This search covers 8 crystals of four elements. The target Young's modulus is 279.6 GPa, within 9.0 GPa. Candidates are calculated one after the other with PET-OMAD-S in UPET. Known values of mean nearest-neighbour distance from earlier calculations are given in the table for each candidate.

```
candidate   structure  mean nearest-neighbour distance (Å)
HfVSiGe          Pmm2                                 2.54
Cs2GeI5Br        I4mm                                 2.97
Si4GeSnN8          Pm                                 1.77
Ti2VCN2        I4/mmm                                 2.06
GaInBiAs         Pmm2                                 2.61
LiTa2AgTe6       C2/m                                 2.78
MgZnAu2Pt8         Cm                                 2.74
ZrTaVSi6           P2                                 2.53
```

The choice uses a trend seen before in crystals of four elements. Crystals of this kind with a larger mean nearest-neighbour distance mostly have a lower Young's modulus.

Run 1 is for LiTa2AgTe6. It gives 65.3 GPa.

Too low. So the next candidate has a smaller mean nearest-neighbour distance. This is Ti2VCN2, at 2.06 Å. Result: 437.2 GPa.

The result is too high. Next is a crystal with a larger mean nearest-neighbour distance: ZrTaVSi6, with 2.53 Å. It gives 267.2 GPa.

Search ended. Based on the results so far and the search rule, the wanted crystal should have a mean nearest-neighbour distance between 2.06 Å and 2.53 Å. No untried candidate lies in this range. The closest result was that of ZrTaVSi6, with 267.2 GPa.